## Screening crystals that contain silicon for a chosen band gap

Among 9 crystals that contain silicon, we seek one whose band gap is 0.435 eV, to within 0.100 eV. Each candidate is calculated in turn with LDA, using CP2K. Earlier work has established the mean nearest-neighbour distance of all candidates. The values are as follows.

```
candidate	structure	mean nearest-neighbour distance (Å)
ZrCo6Si3Ge3	P-6m2	2.3500
Si2Ge	Imma	2.3464
SiGe5N8	I-4	1.7875
Si5C	Cmc2_1	2.0549
SiGe2Pb	P-4m2	2.4708
SiGe	Ama2	2.3540
Mg2SiO4	spinel	1.7734
In2SiGeO7	Cm	1.7441
SiGe2Pb	Pmm2	2.4762
```

For crystals that contain silicon, earlier results indicate that the band gap is mostly smaller where the mean nearest-neighbour distance is larger. The choice of candidate is guided accordingly.

Starting with Mg2SiO4, we obtain 5.153 eV. Too high a value calls for a larger mean nearest-neighbour distance. The next candidate is SiGe2Pb (Pmm2), at 2.4762 Å, and it yields 0.000 eV. Assuming a straight-line relation between the last two results, we arrive at a mean nearest-neighbour distance of about 2.4169 Å. Taking SiGe2Pb (P-4m2), at 2.4708 Å the nearest remaining, we find 0.000 eV. This is too low, so a crystal with a smaller mean nearest-neighbour distance is taken next: SiGe, with a mean nearest-neighbour distance of 2.3540 Å. It gives 0.419 eV. The result matches the target of 0.435 eV within the tolerance, so this is the crystal we were looking for.